We want to find, among 10 crystals of space group P-3m1, one with an effective hole mass of 0.296 mₑ (within 0.050 mₑ). Each candidate is calculated in turn using LDA (VWN) in FLEUR. For the structures themselves, a relaxation with PBEsol was done first, and these calculations start from it.

The minimum direct gap values below come from earlier calculations, one for each candidate.

| candidate | minimum direct gap (eV) |
|---|---|
| CaZn2P2 | 0.923 |
| In2AuCl3 | 1.134 |
| YGa2InO6 | 2.182 |
| La2SO2 | 3.057 |
| CaMg2Sb2 | 1.325 |
| MgAl2C2 | 2.976 |
| CaMg2Bi2 | 0.481 |
| Mg3P2 | 1.679 |
| KTlBr2 | 2.926 |
| BaMg2Sb2 | 1.467 |

Earlier results for crystals of space group P-3m1 suggest that a larger minimum direct gap usually goes with a larger effective hole mass, and we use that to guide the choice.

The first candidate is BaMg2Sb2, with an effective hole mass of 0.221 mₑ. Since the result is too low, I moved to a crystal with a larger minimum direct gap, namely Mg3P2 (1.679 eV), which gives 0.289 mₑ. With this result the crystal counts as a match for 0.296 mₑ, and no further candidates need to be checked.